# Which biaxial strain in the (001) plane gives SiO2 (C2) the in-plane stress we want

At what biaxial strain in the (001) plane does the in-plane stress of SiO2 (C2) come to -1.0 GPa (within 0.2 GPa)? To find out, we ran PBE calculations in VASP. Only a fixed set of settings is available for runs, namely -2, -1, +1 and +2 %.

Starting at +2 %, we get 2.4 GPa. The value so far is too high. Since more stretching needs more tensile stress, the next setting to try is -1 %, and it gives -1.1 GPa. This is close enough to the target of -1.0 GPa, which ends the search after two runs.